Which crystal should we pick? The candidates are 11 crystals of four elements. The goal is a maximum zone-centre phonon frequency without LO shift of 600.9 cm⁻¹, within 20.0 cm⁻¹. We compute the maximum zone-centre phonon frequency without LO shift of each candidate separately, with PET-MAD-S 1.6 in UPET 0.3.1. Before we start, here is the bulk modulus of each candidate, taken from earlier calculations.

| candidate | bulk modulus (GPa) |
|---|---|
| BaLiGaF6 (P312) | 54.16 |
| AlGa4InSb6 (P3m1) | 47.74 |
| Mg2ZnCdTe4 (Cm) | 38.43 |
| MgCd2HgSe4 (Cm) | 47.43 |
| GaIn4Sb3As2 (Imm2) | 48.20 |
| ZnGa4CdSe8 (C2) | 39.40 |
| GaTlAg2O4 (P-3m1) | 121.65 |
| TaVCN (P4/mmm) | 289.34 |
| SnPb3Te2Se2 (R3m) | 40.85 |
| Al2CuAgS4 (I-4) | 73.62 |
| Cs3RbI2Br2 (R-3m) | 9.78 |

Among crystals of four elements, a higher bulk modulus mostly goes with a higher maximum zone-centre phonon frequency without LO shift. This guides our choice.

Our first calculation is for SnPb3Te2Se2. It gives 149.2 cm⁻¹.

Since the value is too low, a crystal with a higher bulk modulus is chosen next. This is TaVCN, with 289.34 GPa, and it gives 598.6 cm⁻¹.

We have found the crystal we were looking for. The search is over.